# VNi2 (Immm): the thickness of a film with (001) faces that gives a wanted surface energy

We searched for the thickness of a film with (001) faces that brings the surface energy of VNi2 (Immm) to 3.283 J/m² within 0.004 J/m², using LDA in VASP. The calculations are limited to 3.7, 7.4, 11.1 and 14.8 Å.

The run at 14.8 Å comes first and gives 3.253 J/m². With the first run at an extreme setting and its value too low, the search can only continue to one side. 7.4 Å gives 3.280 J/m². This lies close enough to the target of 3.283 J/m², and the search is complete after two runs.